Tuning the volume per atom of Cr2CuS4 (I4_1/amd) by biaxial strain in the (001) plane

We seek the biaxial strain in the (001) plane for which the volume per atom of Cr2CuS4 (I4_1/amd) equals 16.78 Å³ within 0.03 Å³. The calculations are done with SevenNet-0 using SevenNet 0.13.0. Runs were possible only at the settings -2, -1, 0, +1 and +2 %.

We begin at 0 %. The result is 17.08 Å³. The result so far is too high. It is known that stretching a crystal usually gives it more volume. The next run therefore uses -2 %. It gives 16.77 Å³.

The tolerance is met, and the search stops after two runs. The exact target of 16.78 Å³ would lie at roughly -1.94 %, by interpolation between the runs.